The question is which pressure brings the maximum zone-centre phonon frequency without LO shift of NiSi (Pmmn) to 448.71 cm⁻¹ within 2.00 cm⁻¹. I calculate this with PBEsol in SIESTA 5.4.2. I could only run the calculations at 0, 4, 8 and 12 GPa.

The first run, at 0 GPa, gives 425.99 cm⁻¹. The first run uses the setting at one end of the range and gives a value that is too low. Only settings on one side remain, so 8 GPa comes next. It gives 448.16 cm⁻¹. With this, the search is done. The result is within the tolerance, and it took two runs.